Goal: the strain along [001] under uniaxial stress at which HfN (rock salt) has a volume per atom of 11.96 Å³, within 0.02 Å³. Calculations with RPBE in SIESTA 5.4.2. Settings other than -3, -2, -1 and 0 % cannot be run.

At 0 % the result is 11.99 Å³. So far the value is too high. It is known that stretching a crystal usually gives it more volume, so the next run uses -1 % and gives 11.91 Å³. The search ends with no setting in tolerance. The results for the neighbouring settings -1 % and 0 % bracket the target of 11.96 Å³. 0 % comes closest, at 11.99 Å³. Interpolating linearly between them gives about -0.4 %.